**Search over pressure for the lattice parameter c of ZrSi2O6 (C222)**

The aim is the pressure at which ZrSi2O6 (C222) has a lattice parameter c of 5.9697 Å, within 0.0030 Å. Runs with PBEsol in GPAW 26.7.0 are used to find it. Runs are available only at 0, 1.5, 3, 4.5 and 6 GPa.

A first calculation at 0 GPa yields 6.0167 Å. It is known that pressure usually shortens the lattice parameters. The value so far being too high, 3 GPa was chosen next and gave 5.9761 Å.

The last step went the right way but not far enough, so the next run is at 4.5 GPa. It gives 5.9589 Å. Between the adjacent settings 3 GPa and 4.5 GPa, the result passes the target of 5.9697 Å. Both values miss the tolerance. The best available is 3 GPa, giving 5.9761 Å. Interpolating linearly, the target would be reached at about 3.6 GPa.